**A search for minimum direct gap among crystals with the wurtzite structure**

This search uses PW91 in FLEUR MaX-R8.1 to calculate the minimum direct gap of 11 crystals with the wurtzite structure, one at a time, until one comes to 2.29 eV within 0.08 eV. For the record, PBEsol was used to relax the crystal structures before these values were calculated.

The table below gives the known mean atomic mass of each candidate.

| candidate | mean atomic mass (u) |
|---|---|
| GaP | 50.3 |
| MgSe | 51.6 |
| InP | 72.9 |
| AlSb | 74.4 |
| CdTe | 120.0 |
| AlP | 29.0 |
| CdSe | 95.7 |
| AlAs | 51.0 |
| SiGe | 50.4 |
| ZnS | 48.7 |
| AlN | 20.5 |

Previous results for crystals with the wurtzite structure point to a simple pattern. Where the mean atomic mass is higher, the minimum direct gap is mostly smaller, and the search follows that. First up is InP, which gives 0.68 eV. Too low, so the next pick has a lower mean atomic mass. That is AlP, at 29.0 u, and it comes out at 2.43 eV. The result is above the target. Moving to a higher mean atomic mass, we try ZnS (48.7 u), which gives 2.26 eV. That matches 2.29 eV closely enough, so this crystal is the one.